# Selecting from crystals of two elements by density

Among 14 crystals of two elements, we seek a density of 3.675 g/cm³, allowing a deviation of 0.200 g/cm³. Calculations with PBE in VASP proceed one candidate at a time.

The following table lists the mean atomic mass of each candidate, which is known beforehand.

```
candidate	mean atomic mass (u)
CO (rock salt)	14
MoSn (P6/mmm)	107
SnH2 (Cmmm)	40
AgBr2 (P-4m2)	89
ZnS3 (P6_3/mcm)	40
InTe (CsCl type)	121
PtGe (P2_13)	134
AsP2 (I4/mmm)	46
PtF2 (Pn-3m)	78
Sb3O (I4/mmm)	95
Be2N (R-3m)	11
Gd2O (I4_1/amd)	110
Cu5Mo (P-3m1)	69
As3Se (P-6m2)	76
```

Among crystals of two elements, a higher mean atomic mass mostly goes with a higher density, as earlier results show. The search uses this relation to choose its candidates.

The first candidate is MoSn, and its density comes out as 8.399 g/cm³. We are above the target and move to AsP2, whose mean atomic mass of 46 u is lower. This gives 3.956 g/cm³. The value lies above the target. We therefore choose SnH2, with a lower mean atomic mass of 40 u, and obtain 3.543 g/cm³. With this crystal the search reaches its goal. It takes three runs in all.